### Screening crystals of space group P-4m2 that contain carbon for a target density

For 9 crystals of space group P-4m2 that contain carbon, the density is computed candidate by candidate with PET-OMat-S in UPET 0.3.1 until one reaches 7.5 g/cm³ within 0.2 g/cm³.

The following table lists the known mean atomic mass of each candidate.

| candidate | mean atomic mass (u) |
|---|---|
| TiSiC2 | 24.99 |
| VSiC2 | 25.76 |
| HfSnC2 | 80.31 |
| GePbC2 | 75.96 |
| Mg2Co3Ni3C2 | 42.55 |
| GeC3 | 27.17 |
| La3V3Tl2C2 | 100.23 |
| SiPbC2 | 64.83 |
| Mn3In2Re3C2 | 97.71 |

Previous results for crystals of space group P-4m2 that contain carbon establish a tendency for the density to be higher where the mean atomic mass is higher. The search makes use of this. The search starts with Mn3In2Re3C2: 12.0 g/cm³. The next candidate, Mg2Co3Ni3C2, has a lower mean atomic mass of 42.55 u, chosen because the last result was too high. Its result is 6.5 g/cm³. The last value lies below the target. Moving to a higher mean atomic mass, SiPbC2 (64.83 u) is calculated, and 7.6 g/cm³ is obtained. As this result lies within tolerance of the target value, this crystal is the one sought.